Search among crystals of two elements for a target minimum direct gap

We set out to find which of 9 crystals of two elements has a minimum direct gap of 1.3 eV, within 0.2 eV, calculating the minimum direct gap with RPBE in VASP 6.6.1 for one candidate at a time. As a starting point, the volume per atom of each candidate, obtained in earlier calculations, is given in the table below.

<table>
<tr><th>candidate</th><th>structure</th><th>volume per atom (Å³)</th></tr>
<tr><td>Al2O3</td><td>R3m</td><td>9.48</td></tr>
<tr><td>RuP2</td><td>Pnnm</td><td>14.88</td></tr>
<tr><td>Al2O3</td><td>C2/m</td><td>9.85</td></tr>
<tr><td>RuAs2</td><td>Pnnm</td><td>17.46</td></tr>
<tr><td>Al2O3</td><td>R-3</td><td>9.40</td></tr>
<tr><td>AlP</td><td>zinc blende</td><td>21.23</td></tr>
<tr><td>BeO</td><td>wurtzite</td><td>7.19</td></tr>
<tr><td>MgO2</td><td>Pa-3</td><td>10.08</td></tr>
<tr><td>HfGe</td><td>zinc blende</td><td>29.11</td></tr>
</table>

Among crystals of two elements, a larger volume per atom has generally gone together with a smaller minimum direct gap in earlier results, so the search was steered accordingly.

Our starting point was MgO2, for which the calculation gave 3.9 eV.

With the value above the target, we moved to RuAs2, whose volume per atom of 17.46 Å³ is larger, and found 0.8 eV.

From a linear estimate based on the last two results we expected the target near a volume per atom of 16.27 Å³, so we took RuP2, the closest remaining candidate at 14.88 Å³, and obtained 0.9 eV.

After three runs, the search closes without finding the crystal it was looking for. The rule behind the search, applied to the results so far, calls for a volume per atom between 10.08 Å³ and 14.88 Å³, but no candidate that remains untried lies within those bounds. Of the crystals computed, RuP2 came closest, with 0.9 eV.